### Target formation energy among crystals that contain barium

We want to find, among 9 crystals that contain barium, one with a formation energy of -0.3794 eV/atom, give or take 0.0900 eV/atom. Candidates are calculated one after another with MACE-MPA-0 in MACE.

We already have the mean nearest-neighbour distances of all the candidates from earlier work:

```
candidate                 mean nearest-neighbour distance (Å)
BaCaGa4 (Pmmm)                                         2.8097
Ba2TaInO6 (Fm-3m)                                      2.2185
Ba2SrIrO6 (Fm-3m)                                      2.2171
Ba10Al10InBi (Pmm2)                                    3.1861
BaTaNO2 (P4/mmm)                                       2.2453
Ba2Sr2HfTi2NbO12 (P-4m2)                               2.1710
BaSrZrRuO6 (Cm)                                        2.1873
BaIrGe (P4/nmm)                                        2.7978
BaNa2SnO4 (P-6m2)                                      2.2115
```

Earlier results for crystals that contain barium show that those with a larger mean nearest-neighbour distance mostly have a higher formation energy, which guides the choice.

For BaNa2SnO4, the first candidate, the calculated formation energy is -1.7788 eV/atom. Too low, then, so we look for a larger mean nearest-neighbour distance and pick BaIrGe (2.7978 Å). The result is -0.5796 eV/atom. The linear estimate from the last two results is a mean nearest-neighbour distance of about 2.8957 Å. The closest remaining candidate is BaCaGa4, at 2.8097 Å, which gives -0.4708 eV/atom. The value falls short of the target, which points to a larger mean nearest-neighbour distance. The next candidate is Ba10Al10InBi, with 3.1861 Å, giving -0.3442 eV/atom. That matches the target of -0.3794 eV/atom, and the search stops after four runs.